The question is which thickness of a film with (11-20) faces brings the ionisation energy of ZnGeN2 (R3m) to 5.76 eV, within 0.02 eV. Calculations with r2SCAN in GPAW 26.7.0 answer it. Runs are possible only at 4.8, 6.4, 8 and 9.6 Å.

Starting at 8 Å yields 5.55 eV. This undershoots the target. A second setting, 6.4 Å, tests the direction. The result is 5.72 eV. The last step helped but fell short. At 4.8 Å, further along, the result is 5.76 eV. This meets the target of 5.76 eV within the tolerance. The search stops after three runs.